I want to find which of 12 crystals that contain tantalum has an effective electron mass of 0.44 mₑ, within 0.07 mₑ. I calculate the effective electron mass for one candidate at a time with PBE in GPAW 26.7.0. I used structures relaxed beforehand with PBEsol. Listing the minimum direct gap of each candidate, taken from calculations done before:

| candidate | structure | minimum direct gap (eV) |
|---|---|---|
| RbLiTa2O6 | Pmm2 | 2.343 |
| Sr2TaBiO6 | Pmm2 | 2.178 |
| ScTaO4 | Cmc2_1 | 3.478 |
| TaCu3S4 | P-43m | 2.377 |
| NaTa3O8 | Pmmn | 3.208 |
| Mg2TaAlO6 | Fm-3m | 1.697 |
| LuScTaNbO8 | P2 | 3.726 |
| TaSbO4 | Cmmm | 0.867 |
| Ta2Cd2O7 | Fd-3m | 2.538 |
| CsLiTaNbO6 | R3m | 2.775 |
| Ta3SbO10 | Pmm2 | 1.982 |
| TaV2SbO10 | P4 | 2.271 |

From what I have seen before for crystals that contain tantalum, the minimum direct gap and the effective electron mass tend to rise together. I pick candidates on that basis.

1. The first candidate is CsLiTaNbO6, and its effective electron mass comes out as 1.03 mₑ.
2. To bring the value down I chose Sr2TaBiO6, whose minimum direct gap of 2.178 eV is smaller. Its result is 2.15 mₑ.
3. I expected Sr2TaBiO6 to come closer, but it moved away. The minimum direct gap does not tell the whole story. To bring the value down I chose TaSbO4, whose minimum direct gap of 0.867 eV is smaller. Its result is 0.41 mₑ.

This is within tolerance, so the search ends here after three runs.